The thickness of a film with (110) faces at which Mg2SO (P4/mmm) reaches a given surface energy

This part of the data set asks at which thickness of a film with (110) faces the surface energy of Mg2SO (P4/mmm) reaches 0.10 J/m², within 0.02 J/m². The answer comes from calculations with PBE in VASP. Within this data set, results can only be looked up at 4.9, 9.7, 14.6 and 19.4 Å.

The search starts at 14.6 Å, where the result is −0.07 J/m². This is too low. With one run it is not yet clear which way to go, so a second run is made at 9.7 Å. It gives −0.03 J/m².

The direction was right, but the step was too short. The next run, at 4.9 Å, gives 0.09 J/m². The result is within the tolerance, so the search stops here.